# Finding the share of Sn replaced by Si at which Ti4PdPt3Sn4 (P-43m) reaches a set band gap

At which share of Sn replaced by Si does the band gap of Ti4PdPt3Sn4 (P-43m) reach 1.01 eV, within 0.01 eV? I answer this with r2SCAN calculations in VASP. The available settings are 0, 25, 50, 75 and 100 %. I cannot run the calculation at any other value.

Starting at 50 %, I get 0.91 eV. The value is below the target. With a single run I cannot tell which direction raises it, so I try 0 % next and get 0.84 eV. That moved away from the target. I turn around and try 75 %, which gives 1.01 eV. That is within the tolerance, so the search stops here.